Calculations with r2SCAN in VASP search 11 crystals of space group P4/mmm for a transverse speed of sound of 1.9 km/s, within 0.1 km/s. One candidate is calculated at a time. The table lists the candidates with their volume per atom. The values come from earlier calculations.

| candidate | volume per atom (Å³) |
|---|---|
| Th2AsP | 23.4 |
| HfTiC2 | 11.4 |
| CdCoO2 | 11.6 |
| HfTaGe2 | 18.7 |
| MnSi2 | 13.0 |
| TiMoN2 | 9.8 |
| HfTaC2 | 11.7 |
| HfTaSi2 | 17.9 |
| LuBi2ClO4 | 16.5 |
| CuGePF | 14.6 |
| ZrHfC2 | 12.8 |

The search was guided by earlier results for crystals of space group P4/mmm. In these, the transverse speed of sound is mostly lower where the volume per atom is larger.

The search begins with ZrHfC2, which gives 4.4 km/s.

This is too high. A crystal with a larger volume per atom is next. This is Th2AsP, with a volume per atom of 23.4 Å³. It gives 1.9 km/s.

This crystal is therefore the one sought.